# Matching a wanted surface energy within films with (11-20) faces

The 13 films with (11-20) faces are searched for a surface energy of 1.0 J/m², within 0.1 J/m², by calculating one candidate at a time with PBEsol in VASP 6.6.1. Earlier calculations give the following values of mean nearest-neighbour distance for the candidates:

```
candidate	crystal structure	film	mean nearest-neighbour distance (Å)
FeCoPt(11-20)	P3m1	4.0 Å	2.3961
AlGaAsN(11-20)	P3m1	3.5 Å	1.9555
Y2ScAlN4(11-20)	R3m	6.5 Å	2.0591
Zn2HgTe3(11-20)	P3m1	4.4 Å	2.5949
ZrTiN2(11-20)	P-6m2	7.6 Å	2.0673
AlB4As5(11-20)	R3m	5.3 Å	2.0848
GaInAs2(11-20)	R3m	6.2 Å	2.4931
Al2Ga3Sb2As3(11-20)	R3m	8.3 Å	2.4858
Cd2AsI(11-20)	R3m	4.5 Å	2.6082
GaP(11-20)	wurtzite	5.7 Å	2.3256
AlGa4Sb2As3(11-20)	R3m	6.2 Å	2.5085
TaWC(11-20)	P3m1	6.1 Å	2.0855
Cd2Pb3Te2S3(11-20)	R3m	4.2 Å	2.6590
```

For films with (11-20) faces, earlier results link a larger mean nearest-neighbour distance mostly to a lower surface energy. The search uses this to choose candidates.

Al2Ga3Sb2As3(11-20) comes first and gives 0.6 J/m². Too low, hence a smaller mean nearest-neighbour distance. GaP(11-20), at 2.3256 Å, gives 0.8 J/m². A straight line through the last two points calls for a mean nearest-neighbour distance of about 2.1654 Å. TaWC(11-20), whose mean nearest-neighbour distance is 2.0855 Å, comes nearest and gives 3.8 J/m². Search ended without a match after three runs. From the results and the search rule, the wanted crystal should have a mean nearest-neighbour distance between 2.0855 Å and 2.3256 Å, but no untried candidate falls in that range. Closest result: GaP(11-20), at 0.8 J/m².